**Finding a target shear modulus among crystals that contain manganese**

Calculations in UPET 0.3.1 with PET-OMat-S give the shear modulus of one candidate at a time. The search covers 14 crystals that contain manganese. The target is 29 GPa, within 3 GPa. We start from earlier calculations. They give the following volume per atom for the candidates.

| candidate | volume per atom (Å³) |
|---|---|
| Mn2Ni5Pt (P4/mmm) | 11.9 |
| YMn2Sb2 (P-3m1) | 24.4 |
| Mn2Fe2Ni7Pt5 (P2) | 12.9 |
| Y2MnNiPb2 (P-4m2) | 23.4 |
| Mn2FeCoNi12 (Pmmm) | 11.1 |
| Hf2VMn4W (R-3m) | 14.1 |
| Mn3Co2NiGe6 (Cmmm) | 14.5 |
| Mn3Pt2Re3 (Amm2) | 13.6 |
| Ti2VMn4W (R-3m) | 12.9 |
| Mn3Ga2Co3N2 (Pmmm) | 10.6 |
| Mn2CoCuGeSn (P-6m2) | 14.2 |
| MnFe7CoNi5 (P4mm) | 11.1 |
| Mn2Ni3Pd2Pt (Pmm2) | 13.2 |
| MnS2 (Fd-3m) | 18.4 |

We can use a trend here. Earlier results for crystals that contain manganese show that the shear modulus is mostly lower where the volume per atom is larger. This points to the next candidate.

We start with Mn2CoCuGeSn. The result is 34 GPa.

That is too high. So a crystal with a larger volume per atom comes next: Mn3Co2NiGe6, whose volume per atom is 14.5 Å³. It gives 82 GPa.

The result for Mn3Co2NiGe6 moved away from the target. The rule of thumb failed here. Volume per atom is not all that counts. The search goes on. Going to a larger volume per atom because the value is too high: Y2MnNiPb2, volume per atom 23.4 Å³, result 30 GPa.

It meets the tolerance. This crystal is the answer, found after three runs.